Al3SbAs2 (I-4m2): the biaxial strain in the (001) plane for a given in-plane stress

The question is which biaxial strain in the (001) plane brings the in-plane stress of Al3SbAs2 (I-4m2) to −0.9 GPa within 0.2 GPa. It is answered by runs with PET-OMAD-S in UPET 0.3.1. Results can be obtained at -2, -1, +1 and +2 % only.

The search starts at −2 %. The result is −1.9 GPa.

So far the value is too low. It is known that more stretching needs more tensile stress. This points to +1 % as the next setting. The result is 0.8 GPa.

The linear estimate from the last two runs is about −0.9 %. The next run uses the nearest available setting, −1 %, and gives −0.9 GPa.

This is within the tolerance. The search ends.